The task was to set the thickness of a film with (110) faces so that Al2CoCu (P4/mmm) had a density of states near the Fermi level of 0.572 states/eV per atom, within 0.010 states/eV per atom. Calculations with PBEsol in the unnamed plane-wave code answered it. The answer had to come from runs at 4, 6.1, 8.1 and 10.1 Å. Those were the only settings allowed.

At 10.1 Å, the first run gave 0.487 states/eV per atom.

The first run had used the setting at one end of the range. Its result was too low. Only settings on one side were left. The next was 6.1 Å. It gave 0.566 states/eV per atom. The target was 0.572 states/eV per atom, and this result fell within the tolerance. The search ended.